For Si2N2O (Cmc2_1), the biaxial strain in the (010) plane is sought at which the density comes to 2.68 g/cm³, within 0.01 g/cm³. Each run is a calculation with PET-OMAD-S in UPET. The set of settings at which calculations were possible is limited to -1.2, 0, +1.2 and +2.4 %.

The first calculation, at 0 %, gives 2.77 g/cm³. At this stage the result is too high. It is known that stretching a crystal usually lowers its density, and the search therefore moves to +2.4 %. This setting gives 2.68 g/cm³. With this result inside the tolerance, the search is complete after two runs.